How the net spin moment per atom of Cr2AlB2 (Cmmm) depends on thickness of a film with (100) faces: status of the search

My target is a net spin moment per atom of 0.421 μB for Cr2AlB2 (Cmmm), with a tolerance of 0.009 μB. I vary the thickness of a film with (100) faces and calculate each setting with PBEsol in GPAW 26.7.0. For this question I am limited to the settings 4.4, 5.8, 7.3 and 8.7 Å, and I cannot place runs between them.

I started at 7.3 Å, which gives 0.321 μB.

That is too low, but from one run I cannot yet say which way the setting should change. A second run at 5.8 Å gives 0.417 μB. This result lies within the tolerance, and I ended the search at this point.